At which strain along [001] under uniaxial stress does the density of SiGe2Sn (Pm) reach 4.974 g/cm³, within 0.006 g/cm³? PBEsol calculations in GPAW are used to find out. Runs are restricted to -2, -1, 0, +1 and +2 %, with no intermediate settings possible.

The search begins at +1 %, with a result of 4.889 g/cm³.

The current value is too low. It is known that stretching a crystal usually lowers its density. Accordingly, -1 % comes next and yields 4.949 g/cm³.

By a linear estimate, the target lies at about -1.8 %. The next run uses -2 %, the nearest available, and gives 4.974 g/cm³.

The value of 4.974 g/cm³ at -2 % is within tolerance, so the search stops after three runs.